## Volume per atom needed for a chosen pressure in Zr (bcc)

Target: a pressure of -5.6 GPa for Zr (bcc), within 0.1 GPa. I vary the volume per atom and calculate with RPBE, using VASP. The available settings are 20.702, 21.643, 22.296, 22.584, 22.77, 23.246, 24.193, 24.466, 24.668, 25.142, 25.407 and 26.348 Å³, and nothing in between.

I begin with 24.193 Å³ and get -2.6 GPa. The value so far is too high. Since a smaller volume means a higher pressure, I moved to 25.407 Å³, which gave -5.6 GPa. That meets the target of -5.6 GPa, and I end the search.